For AlNi (CsCl type), the strain along [110] under uniaxial stress is varied until the density comes within 0.004 g/cm³ of 6.264 g/cm³, with each setting calculated in LAMMPS at the EAM level. Runs are possible at the following settings only: -2, -1, 0, +1 and +2 %.

At −2 %, a value of 6.296 g/cm³ is obtained in the first run.

Because stretching a crystal usually lowers its density and the current value is too high, −1 % is chosen for the next run. It yields 6.282 g/cm³.

The last two runs are joined by a straight line, which meets the target at roughly +0.3 %. A run at 0 %, the nearest available setting, yields 6.264 g/cm³.

The target is thereby met within the tolerance, so no further runs are made.